Selection of a crystal by longitudinal speed of sound from crystals of four elements

Which of 9 crystals of four elements has a longitudinal speed of sound of 6.6 km/s, within 0.1 km/s? The longitudinal speed of sound is calculated with MACE-MPA-0+D3(BJ) in MACE, one candidate at a time. Candidates, with their mean atomic mass as already known:

```
candidate   structure  mean atomic mass (u)
LuYAl2O6        P-3m1                  41.4
Al6SbAs2P3         Cm                  43.9
BaCaZr2O6       Fm-3m                  45.6
CsCdAs3O6          R3                  51.5
Zn2AlGa3O8       R-3m                  35.4
YInCO          P6_3mc                  57.9
SiGe2Sn3N8         Pm                  45.8
LuAl2InO6          Cm                  44.0
BaSr2Ti3O9      P-3m1                  40.0
```

For crystals of four elements, earlier results link a higher mean atomic mass to a lower longitudinal speed of sound in most cases. Candidates are chosen with this in mind.

The calculation for LuYAl2O6 comes first and yields 7.0 km/s. Too high. A crystal with a higher mean atomic mass is chosen, Al6SbAs2P3 (43.9 u), and gives 6.6 km/s. With this result inside the tolerance, the crystal is identified and the search is complete after two runs.